The question: which of 12 bismuth-doped crystals has a substitution energy of 3.04 eV, within 0.20 eV? The substitution energy is calculated with MACE-MPA-0+D3(BJ) in MACE 0.3.16, one candidate at a time.

Previous calculations already give one property for each candidate. That property is the change in volume per atom. The table shows it.

| candidate | crystal structure | defect | change in volume (%) |
|---|---|---|---|
| Si3N4 | P31c | Bi-doped, cell of 28 atoms | 5.4 |
| Sb2Te2S | P1 | Bi-doped, cell of 30 atoms | 0.8 |
| HgSe | P3_221 | Bi-doped, cell of 24 atoms | 1.1 |
| Ga4Te3S | P3m1 | Bi-doped, cell of 32 atoms | 1.9 |
| WSeS | P-6m2 | Bi-doped, cell of 24 atoms | 4.4 |
| Si3Ge3N8 | R3 | Bi-doped, cell of 28 atoms | 4.9 |
| Zn2CdHgSe2S2 | Pm | Bi-doped, cell of 32 atoms | 0.5 |
| Si3Sn2C5 | R3m | Bi-doped, cell of 30 atoms | 4.5 |
| WTeS | P-6m2 | Bi-doped, cell of 24 atoms | 0.2 |
| Te6Br2O11 | Cmcm | Bi-doped, cell of 38 atoms | 0.8 |
| PtSnS4 | P3m1 | Bi-doped, cell of 36 atoms | 0.6 |
| MgGa2O4 | spinel | Bi-doped, cell of 28 atoms | 5.3 |

For bismuth-doped crystals, change in volume per atom and substitution energy tend to rise together. A larger change in volume per atom mostly means a higher substitution energy. This trend steers the search.

Starting with Bi-doped HgSe, we obtain 0.81 eV. Below the target, so we move to a larger change in volume per atom. Bi-doped Ga4Te3S (1.9 %) yields 1.43 eV. Linear estimate from the last two results: change in volume per atom about 4.0 %. Closest remaining candidate Bi-doped WSeS (4.4 %) gives 4.78 eV. The search ends here without a match. From the results so far and the rule that guided the search, the wanted crystal should have a change in volume per atom between 1.9 % and 4.4 %. None of the untried candidates has a change in volume per atom in that range. The closest result was that of Bi-doped Ga4Te3S, at 1.43 eV.